Calculations with PBEsol, performed in VASP, are used to find the biaxial strain in the (001) plane that brings the volume per atom of Sn2Pb6Te5Se3 (Amm2) to 31.493 Å³ within 0.060 Å³. The set of settings for which runs are possible is limited to -1, -0.5, 0, +0.5 and +1 %.

At 0 %, a value of 30.945 Å³ is obtained.

Because stretching a crystal usually gives it more volume, and the current value is too low, the search was moved to +1 %. There, 31.533 Å³ was obtained.

This is within the tolerance of the target, 31.493 Å³, and the search was ended after two runs.

Interpolating between the results, a value of exactly 31.493 Å³ corresponds to a setting of approximately +0.932 %.